The aim here is to find the biaxial strain in the (0001) plane at which Ga5InN6 (P3m1) has a density of 5.820 g/cm³ to within 0.020 g/cm³. We address this with PET-OMat-S in UPET. Runs are available at -1.5, 0, +1.5 and +3 % and at no other settings.

Beginning at 0 %, we find 6.089 g/cm³. The value so far is too high. Since stretching a crystal usually lowers its density, the next run moved to +3 %, which gave 5.817 g/cm³. This is close enough to 5.820 g/cm³ to satisfy the tolerance, and the search stops at this point. An interpolation between the runs places a value of exactly 5.820 g/cm³ at roughly +2.97 %.